The aim is to find, among 13 films with (11-20) faces that contain oxygen, one with an electron affinity of 4.60 eV, within 0.10 eV. Candidates are calculated one by one with PBEsol in SIESTA. Earlier calculations give the band gap of each candidate:

| candidate | crystal structure | film | band gap (eV) |
|---|---|---|---|
| ZnCdO2(11-20) | P3m1 | 6.7 Å | 1.0 |
| LiAlO2(11-20) | R-3m | 4.2 Å | 2.4 |
| InAgO2(11-20) | R-3m | 9.8 Å | 0.5 |
| LaYO3(11-20) | P-3m1 | 5.7 Å | 2.8 |
| MgO(11-20) | wurtzite | 9.9 Å | 3.2 |
| RbBrO3(11-20) | R3m | 12.3 Å | 3.5 |
| YAlO3(11-20) | P3m1 | 8.3 Å | 2.9 |
| La2O3(11-20) | P-3m1 | 9.8 Å | 3.2 |
| AlAgO2(11-20) | P6_3/mmc | 5.8 Å | 1.6 |
| BaNiO3(11-20) | P6_3mc | 5.6 Å | 0.8 |
| ScZnInO4(11-20) | R3m | 8.5 Å | 1.9 |
| Al2O3(11-20) | R-3 | 4.8 Å | 3.4 |
| MgZnCdO3(11-20) | P3m1 | 7.7 Å | 1.0 |

In earlier results for films with (11-20) faces that contain oxygen, band gap and electron affinity mostly move in opposite directions. A candidate with a larger band gap is therefore expected to have a smaller electron affinity. The search starts with MgZnCdO3(11-20), which gives 4.12 eV. That is too low, so the next candidate has a smaller band gap: InAgO2(11-20), at 0.5 eV. It gives 4.59 eV. With 4.59 eV, InAgO2(11-20) meets the target of 4.60 eV.